Locating the strain along [100] under uniaxial stress at which Si2GeO6 (C222) reaches a target volume per atom

We want to find the strain along [100] under uniaxial stress at which Si2GeO6 (C222) has a volume per atom of 14.754 Å³, give or take 0.005 Å³. The runs use PET-OMat-S+D3(BJ) in UPET. Keep in mind that calculations can be run only at -0.8, 0, +0.8 and +1.6 %, so the answer has to be one of these settings.

The search begins at 0 %, with a result of 14.690 Å³. The result so far is too low, and stretching a crystal usually gives it more volume. On that basis the search continues with +0.8 %, which returns 14.721 Å³.

A straight line through the last two runs reaches the target at about +1.65 %. The nearest available setting is +1.6 %, which gives 14.752 Å³. This meets the target of 14.754 Å³ within the tolerance, so no further runs are needed.